Searching crystals that contain indium for a wanted band gap

Which of 13 crystals that contain indium has a band gap of 1.448 eV, within 0.100 eV? We calculate the band gap with HSE06 in the unnamed code, one candidate at a time. r2SCAN provides the relaxed crystal structures that these calculations start from.

The following table shows the mean atomic mass, known in advance for every candidate.

| candidate | mean atomic mass (u) |
|---|---|
| Ga4In3P7 (R3m) | 60.01 |
| Al3InSbAs3 (Cm) | 67.79 |
| In2AsP (P-4m2) | 83.88 |
| In2CoF4 (I4/mmm) | 52.08 |
| Ga5InN6 (P3m1) | 45.62 |
| In2CuAgTe4 (I-4) | 113.93 |
| In2GeTe (I-42d) | 107.47 |
| InNiAu2 (P4/mmm) | 141.86 |
| AlGa3InP5 (R3m) | 50.58 |
| Sc4InBP6 (P3m1) | 40.94 |
| Ti4InSnC2 (P-6m2) | 56.13 |
| In4AgAu (P4/mmm) | 127.35 |
| AlInO3 (R-3c) | 37.96 |

Among crystals that contain indium, a higher mean atomic mass mostly goes with a smaller band gap, as earlier results show. The search uses this to choose its candidates.

For In2AsP, the first candidate, the calculated band gap is 0.869 eV.

Too low, so we pick a crystal with a lower mean atomic mass, namely Al3InSbAs3 at 67.79 u. It yields 1.502 eV.

This value meets the target of 1.448 eV, so the search has found its crystal.